Among 10 crystals that contain zinc, the aim is to find a crystal with a band gap of 3.01 eV, within 0.10 eV. Each candidate is calculated in turn, using PBE+D3 in GPAW 26.7.0. The structures used here were relaxed beforehand with PBEsol, a separate method from the one used for the properties.

For all candidates the mean atomic mass is known in advance, as the following table shows.

```
candidate           mean atomic mass (u)
ZnCdF4 (Cmmm)                      42.30
Na2Zn3Te4 (P-43m)                  83.61
KZn2BCl2O3 (R32)                   33.28
MgZnCd2F8 (Immm)                   38.87
Zn3SbP (Pmm2)                      69.77
ZnSnN2 (R3m)                       53.03
SrZn2Ag (P4/mmm)                   81.56
Zn4Be2Se3S3 (Cm)                   51.05
CaZn2P2 (P-3m1)                    46.56
Zn6Te3SeS2 (P-4m2)                 76.51
```

Earlier results for crystals that contain zinc indicate that a higher mean atomic mass mostly goes with a smaller band gap, and the workflow uses this to choose among the candidates.

1. Starting the search, Zn6Te3SeS2 is calculated first and gives 1.01 eV.
2. This is too low, so the next candidate should have a lower mean atomic mass. The choice is Zn4Be2Se3S3, whose mean atomic mass is 51.05 u, and it gives 2.26 eV.
3. Following a straight line through the previous two results, the target should lie at a mean atomic mass near 35.77 u. Of the crystals not yet calculated, KZn2BCl2O3 (33.28 u) is closest, giving 3.86 eV.
4. From the last two points, a linear estimate suggests a mean atomic mass of roughly 42.72 u. The candidate nearest to this is ZnCdF4, with 42.30 u, and its result is 2.98 eV.

This crystal is therefore the one the search was looking for, and the search ends after four runs.